## Search of crystals of three elements for a set value of Young's modulus

A Young's modulus of 450.8 GPa, to within 20.0 GPa, is sought among 12 crystals of three elements. Each candidate in turn is calculated with r2SCAN+D3(BJ)-ATM in the unnamed code.

For each candidate, the mean nearest-neighbour distance is already known from previous calculations and is tabulated below.

| candidate | mean nearest-neighbour distance (Å) |
|---|---|
| Zn2SnO4 (spinel) | 2.0069 |
| ZrHfO4 (Cmmm) | 2.0888 |
| ZrSiO4 (P-42_1m) | 1.8284 |
| In4SbN3 (P-43m) | 2.2939 |
| Al2SbAs (P3m1) | 2.5162 |
| In2SeS (P3m1) | 2.5838 |
| GeSeS (P3m1) | 2.4681 |
| HfSi3O8 (P2/m) | 1.8078 |
| Al3AsP2 (Cmc2_1) | 2.3776 |
| NbSiO4 (Cmmm) | 1.8183 |
| AlInO3 (R3c) | 1.9257 |
| ZrTaC2 (P4/mmm) | 2.2721 |

Previous work on crystals of three elements shows that a larger mean nearest-neighbour distance usually goes with a lower Young's modulus. Within crystals of three elements, this serves as a guide when choosing which candidate to calculate.

The search starts with Al2SbAs, which gives 94.9 GPa. The result is below the target, which points to a crystal with a smaller mean nearest-neighbour distance. AlInO3, whose mean nearest-neighbour distance is 1.9257 Å, gives 278.0 GPa. Too low, so the search moves to a smaller mean nearest-neighbour distance. NbSiO4, at 1.8183 Å, yields 430.4 GPa. The value is too low. A crystal with a smaller mean nearest-neighbour distance is taken next, HfSi3O8 (1.8078 Å), and gives 444.2 GPa. Being within the tolerance, this crystal satisfies the search, and no further candidates are examined.